Using SG4 in VASP, I search for the biaxial strain in the (001) plane that gives Ba2HfSe2S2 (I4/mmm) a volume per atom of 27.4 Å³, with a tolerance of 0.1 Å³. The workflow only runs at a fixed set of settings, so I can choose among -1.2, 0, +1.2 and +2.4 % and no other values.

My first run is at 0 % and gives 27.7 Å³. So far the result has been too high. Stretching a crystal usually gives it more volume, which is why I chose -1.2 % for the next run. The result was 27.2 Å³. Between the neighbouring settings -1.2 % and 0 % the result passes 27.4 Å³, but it lands within the tolerance at neither. The nearest result is 27.2 Å³, at -1.2 %. A straight-line estimate places the target at about -0.7 %.